### Setting the pressure to reach a chosen mean nearest-neighbour distance in LaPb3 (Cu3Au type)

At which pressure does the mean nearest-neighbour distance of LaPb3 (Cu3Au type) come to 3.43 Å? We accept results within 0.01 Å. The calculations use PBEsol in SIESTA. The runs are limited to 0, 2, 4 and 8 GPa.

The first result, at 4 GPa, is 3.39 Å.

It is known that pressure usually brings the atoms closer together. The current value is too low, so the next setting was 2 GPa. This run gave 3.43 Å.

This result is within the tolerance. The search took two runs in total.